We seek the strain along [100] under uniaxial stress for which the calculated volume per atom of B3AsP2 (I-4m2) equals 11.997 Å³ within 0.005 Å³. All runs use MACE-MPA-0+D3(BJ) in MACE. The setting can take only the values -1, -0.5, 0, +0.5 and +1 %, and each run uses one of these.

The search starts at 0 %. The result there is 12.025 Å³.

Result so far: too high. Physical basis for the next step: stretching a crystal usually gives it more volume. Next setting: -0.5 %, giving 11.999 Å³.

The run at -0.5 % gives 11.999 Å³, close enough to 11.997 Å³. The search ends here after two runs.